Candidates among films that contain cadmium with a prescribed ionisation energy

Which of 10 films that contain cadmium has an ionisation energy of 5.84 eV, within 0.06 eV? The ionisation energy is calculated for one candidate at a time, with PBE+D4 in CP2K 2026.2. The mean nearest-neighbour distance of each candidate, known from earlier calculations, is listed in the following table.

| candidate | crystal structure | film | mean nearest-neighbour distance (Å) |
|---|---|---|---|
| CaCdF4(11-20) | R-3m | 3.8 Å | 2.263 |
| Cd3Se2S(110) | – | 13 Å, S at the surface | 2.578 |
| CdAs(010) | – | 8 Å, As at the surface | 2.574 |
| Cd2AsP(010) | – | 8 Å, P at the surface | 2.467 |
| Cd2HgSeS2(11-20) | P3m1 | 4.2 Å | 2.511 |
| Cd3TeSe2(110) | – | 13 Å, Te at the surface | 2.656 |
| Cd2SbAs(010) | – | 8 Å, Sb at the surface | 2.658 |
| Cd2BiAs(010) | – | 8 Å, Bi at the surface | 2.738 |
| ZnCdTe2(11-20) | P3m1 | 4.5 Å | 2.650 |
| CdSe(110) | zinc blende | 10.9 Å | 2.628 |

In the earlier results for films that contain cadmium, the ionisation energy was mostly lower for crystals whose mean nearest-neighbour distance is larger. This trend guided the order in which candidates were examined.

The search begins with CdSe(110), which gives 5.70 eV. A crystal with a smaller mean nearest-neighbour distance is required, as the last value is too low. Cd3Se2S(110), whose mean nearest-neighbour distance is 2.578 Å, yields 5.81 eV. The target of 5.84 eV is matched within the tolerance by this crystal, and the search was closed after two runs.